At which biaxial strain in the (001) plane does the volume per atom of Na4SeS (P4/mmm) come to 24.094 Å³, within 0.070 Å³? This is determined by calculations with PET-MAD-S 1.6 in UPET. The available settings are limited to -2, -1, 0, +1 and +2 %, and no runs are possible in between.

The first run, at 0 %, gives 24.396 Å³.
The result so far is too high, and stretching a crystal usually gives it more volume. On that basis the search continues with -1 %, which returns 24.051 Å³.
The search ends here, since the result is close enough to the target. Total: two runs.